Which of these 10 point defects in crystals that contain germanium has a maximum gap near the Fermi level of 0.775 eV, within 0.080 eV? I calculated the maximum gap near the Fermi level with PBEsol in GPAW 26.7.0, one candidate at a time. Earlier calculations already give the distance to the site's neighbours for all candidates. Here they are:

<table>
<tr><th>candidate</th><th>crystal structure</th><th>defect</th><th>mean distance to neighbours (Å)</th></tr>
<tr><td>SiGe2</td><td>P3m1</td><td>Sb-doped, cell of 36 atoms</td><td>2.642</td></tr>
<tr><td>Si5Ge</td><td>Cm</td><td>16.7% Sb</td><td>2.577</td></tr>
<tr><td>Ge3N4</td><td>Fd-3m</td><td>C-doped, cell of 28 atoms</td><td>1.993</td></tr>
<tr><td>GeTe2O6</td><td>P2_1/c</td><td>8.33% F</td><td>2.226</td></tr>
<tr><td>GePbB2O6</td><td>R-3</td><td>Si-doped, cell of 40 atoms</td><td>1.708</td></tr>
<tr><td>Ge4SnTe4Se</td><td>Cm</td><td>Sb-doped, cell of 30 atoms</td><td>2.865</td></tr>
<tr><td>Si5GeN8</td><td>I-4</td><td>S-doped, cell of 28 atoms</td><td>2.203</td></tr>
<tr><td>ZrHfGe2O8</td><td>I-4</td><td>F-doped, cell of 24 atoms</td><td>2.078</td></tr>
<tr><td>Si2Ge3SnN8</td><td>Pm</td><td>11.1% Al</td><td>1.890</td></tr>
<tr><td>GeS</td><td>–</td><td>P-doped, sheet, cell of 32 atoms</td><td>2.500</td></tr>
</table>

Among point defects in crystals that contain germanium, a larger distance to the site's neighbours has mostly gone with a smaller maximum gap near the Fermi level in earlier results, so I let that guide which candidate to try.

1. The first candidate is C-doped Ge3N4, and its maximum gap near the Fermi level comes out as 1.340 eV.
2. Since the result is above the target, I picked GeTe2O6 with 8.33% F, with a larger distance to the site's neighbours of 2.226 Å. Its result is 1.785 eV.
3. GeTe2O6 with 8.33% F did not follow the rule of thumb and moved away from the target, so distance to the site's neighbours alone does not decide it. The search goes on. To bring the value down I chose Sb-doped SiGe2, with a larger distance to the site's neighbours (2.642 Å). It gives 0.324 eV.
4. By a straight line through the two latest results, the target lies near a distance to the site's neighbours of 2.514 Å. So next is P-doped GeS, at 2.500 Å: 0.821 eV.

With 0.821 eV, P-doped GeS reaches the target of 0.775 eV. I needed four runs.